# Which of the crystals of four elements reaches the target effective electron mass

We ask which of 13 crystals of four elements has an effective electron mass of 0.13 mₑ, within 0.02 mₑ, and calculate the effective electron mass one candidate at a time with PBE+D3(BJ) in VASP 6.6.1. We take the crystal structures as relaxed with PBEsol and do not relax them again. Each candidate already has a calculated band gap, shown in the table.

| candidate | band gap (eV) |
|---|---|
| AlInHgTe4 (I-4) | 1.037 |
| LaLuAl2O6 (P4/nbm) | 3.554 |
| NaLi5CdBr8 (Immm) | 3.332 |
| AlGa4SbAs4 (I-4m2) | 0.421 |
| Al3SbAsP (Pmm2) | 0.691 |
| AlIn3Hg2Te8 (C2) | 0.706 |
| MgZn2CdS4 (P3m1) | 1.923 |
| Zn5CdSe2S4 (Cm) | 1.465 |
| AlGaInN3 (Cm) | 1.304 |
| NaLiH4N2 (Fdd2) | 2.295 |
| KLaSn2O6 (P4/mmm) | 1.508 |
| AlGaInAs3 (Imm2) | 0.510 |
| Zn5CdTe2S4 (Cm) | 0.794 |

Earlier work on crystals of four elements shows the effective electron mass mostly rising together with the band gap, so candidates with a larger band gap are expected to have a larger effective electron mass. The search starts with AlGaInAs3 and yields 0.04 mₑ. The value falls short, so we move to Zn5CdTe2S4, with a larger band gap of 0.794 eV. It returns 0.13 mₑ. It is the crystal the search is after, so no further candidate is checked.